At which strain along [001] under uniaxial stress does the volume per atom of Ta3SbO10 (Pmm2) come to 13.72 Å³, within 0.01 Å³? Calculations with PET-OMAD-S in UPET give the answer. Keep in mind that runs exist for -1.2, 0, +1.2 and +2.4 % only.

Starting at 0 %, we obtain 13.80 Å³. At this point the result is too high. It is known that stretching a crystal usually gives it more volume. The search therefore continues with −1.2 %, and the value becomes 13.72 Å³. Since this is within the tolerance, the search is complete.